This entry searches 11 crystals of two elements for one with a density of 8.124 g/cm³, allowing 0.100 g/cm³. I calculate candidates in turn with r2SCAN+D4, using the unnamed code.

The mean atomic mass of each candidate is already known and is listed below.

```json
[
  {"candidate": "TiC (rock salt)", "mean atomic mass (u)": 29.94},
  {"candidate": "PbTe (rock salt)", "mean atomic mass (u)": 167.40},
  {"candidate": "V2O5 (C2/c)", "mean atomic mass (u)": 25.98},
  {"candidate": "YN (rock salt)", "mean atomic mass (u)": 51.46},
  {"candidate": "Li3Pb (Fm-3m)", "mean atomic mass (u)": 57.00},
  {"candidate": "CeO2 (fluorite)", "mean atomic mass (u)": 57.37},
  {"candidate": "BN (Fmm2)", "mean atomic mass (u)": 12.41},
  {"candidate": "GaSb (zinc blende)", "mean atomic mass (u)": 95.74},
  {"candidate": "NiO (rock salt)", "mean atomic mass (u)": 37.35},
  {"candidate": "TiB2 (P6/mmm)", "mean atomic mass (u)": 23.16},
  {"candidate": "SnS2 (CdI2 type)", "mean atomic mass (u)": 60.94}
]
```

Earlier results for crystals of two elements show that those with a higher mean atomic mass mostly have a higher density. This guides the choice of the next candidate.

I start with TiB2, which gives 4.569 g/cm³.

Below target. The next choice is GaSb, with a higher mean atomic mass of 95.74 u, giving 5.590 g/cm³.

The value falls short, so I move to PbTe, where the mean atomic mass is higher (167.40 u). It gives 8.080 g/cm³.

That matches the target of 8.124 g/cm³, and the search stops after three runs.